Finding a crystal of the required minimum direct gap among crystals of space group P2_1/c that contain oxygen

Which of these 9 crystals of space group P2_1/c that contain oxygen comes to a minimum direct gap of 3.061 eV within 0.100 eV? Candidates are taken one at a time, with PBE calculations in VASP. The crystal structures had been relaxed beforehand with PBEsol.

Each candidate's mean atomic mass is already on hand and is given in the table below.

```
candidate  mean atomic mass (u)
HfTiPb2O6                  73.7
ZrHfO4                     55.6
ZrO2                       41.1
WO3                        58.0
LiNbO3                     29.6
Pb2O3                      92.5
MgAlPO5                    20.3
TaIrO4                     72.9
La2ScInO6                  53.4
```

The choice is steered by earlier results for crystals of space group P2_1/c that contain oxygen, in which mean atomic mass and minimum direct gap mostly move in opposite directions, a higher mean atomic mass going with a smaller minimum direct gap. The calculation for HfTiPb2O6, the first candidate, gives 1.358 eV. Too low. Moving to a lower mean atomic mass, we try La2ScInO6 (53.4 u), which gives 4.309 eV. The last two results, joined by a straight line, point to a mean atomic mass of about 62.0 u. Running WO3 (58.0 u), the nearest remaining, gives 1.685 eV. On a straight line through the last two results, the target would lie at a mean atomic mass of roughly 55.6 u. Among the remaining candidates ZrHfO4 comes closest, with 55.6 u. It gives 3.769 eV. Left the search there after four runs. On present results and the search rule, the wanted mean atomic mass lies between 55.6 u and 58.0 u, but no candidate left untried comes within those bounds. The nearest miss was ZrHfO4 at 3.769 eV.